Candidates are calculated one after another until one has a maximum atomic spin moment of 0.961 μB, within 0.090 μB. The pool holds 8 crystals that contain arsenic. The method is PBEsol in SIESTA. Relaxation of the structures was done separately, with PBE. Earlier calculations give the density of states near the Fermi level of each candidate. The table lists these values.

```
candidate,structure,DOS within 0.2 eV of the Fermi level (states/eV per atom)
KFe2As2,I4/mmm,0.867
BaCoNiAs2,I-4m2,0.988
Mn2AlAs,P2_1,0.553
Ca3TiAs2C,P-6m2,0.577
TiMnSbAs,P3m1,0.686
NbMnAs2,P-3m1,0.751
AlFe6AsN2,I-42m,0.638
Mn2SbAsO6,R3m,0.148
```

Among crystals that contain arsenic, a higher density of states near the Fermi level mostly goes with a smaller maximum atomic spin moment. This rule comes from earlier results. It is used to pick the next candidate.

For AlFe6AsN2, the first candidate, the maximum atomic spin moment is 1.731 μB. The target is lower. Hence NbMnAs2 is tried, whose density of states near the Fermi level is higher at 0.751 states/eV per atom. Its value is 3.056 μB. The calculation for NbMnAs2 did not bring the target closer. Clearly the density of states near the Fermi level does not decide alone. The search continues. To lower the result, a candidate with a higher density of states near the Fermi level is needed. BaCoNiAs2, at 0.988 states/eV per atom, gives 0.671 μB. The linear estimate from the last two results is a density of states near the Fermi level of roughly 0.959 states/eV per atom. KFe2As2, with 0.867 states/eV per atom, is the closest of those left, and its result is 0.977 μB. With this result the search is complete after four runs. This crystal is the answer.